Matching a desired band gap across crystals that contain magnesium

The question here is which of 13 crystals that contain magnesium has a band gap of 3.533 eV, within 0.200 eV, with the band gap calculated for one candidate at a time at the HSE06@PBE level in GPAW. The crystal structures used here had previously been relaxed with PBEsol. The mean atomic mass of every candidate is already known and is listed in the following table.

```
candidate   structure  mean atomic mass (u)
Sr2MgSO6        Fm-3m                  32.8
MgZnSeS          Pmm2                  50.2
MgCd2HgTe4         Pm                 120.0
Mg2AsI           P3m1                  62.6
K2MgF4         I4/mmm                  25.5
Mg3HgF8          Pmmm                  35.5
Mg2ZrHfO6        I4/m                  41.4
MgAg2SiO4         I-4                  41.5
Mg3SeS2          P31m                  36.0
MgBeHg2S4        P3m1                  70.3
Ba2MgSO6        Fm-3m                  42.7
Na2MgZnAs2      P-4m2                  47.6
KMgHBr2          Pmmm                  44.8
```

Among crystals that contain magnesium, earlier results indicate that a higher mean atomic mass mostly goes together with a smaller band gap, which served as a guide in selecting the next candidate.

Calculated first, Mg3HgF8 has a band gap of 4.836 eV. The value lies above the target, which points to a candidate whose mean atomic mass is higher. For MgZnSeS, with 50.2 u, the result is 3.099 eV. Joining the last two results by a straight line suggests a mean atomic mass near 46.5 u. The nearest remaining candidate is Na2MgZnAs2, with 47.6 u, for which the result is 1.314 eV. That Na2MgZnAs2 moves the result away from the target shows the limits of the rule of thumb, since the mean atomic mass is not all that counts. As the result falls short of the target, the search turns to a crystal with a lower mean atomic mass, namely Mg3SeS2 (36.0 u), and obtains 4.101 eV. Drawing a straight line through the two most recent results places the target at a mean atomic mass of roughly 38.4 u, which leads to Mg2ZrHfO6 (41.4 u) and a result of 3.655 eV. The crystal thus satisfies the requirement, and the search concluded after five runs.